### Biaxial strain in the (001) plane and the c-axis Drude plasma energy of Hf2Au (I4/mmm)

This section asks one question. What biaxial strain in the (001) plane gives Hf2Au (I4/mmm) a c-axis Drude plasma energy of 3.397 eV, within 0.020 eV? Runs with PBEsol in the unnamed code settle it. Only the settings 0, +0.8, +1.6 and +2.4 % are available for runs.

The search begins at 0 %, with a result of 3.541 eV. The search started from an extreme setting. That run gave a value that was too high. All remaining settings therefore lie on one side. The next choice was +1.6 %, which gave 3.255 eV.

By a linear estimate from the last two runs, the target lies near +0.81 %. The closest setting is +0.8 %. Its result is 3.407 eV. This meets the target of 3.397 eV within the tolerance. The search ends after three runs.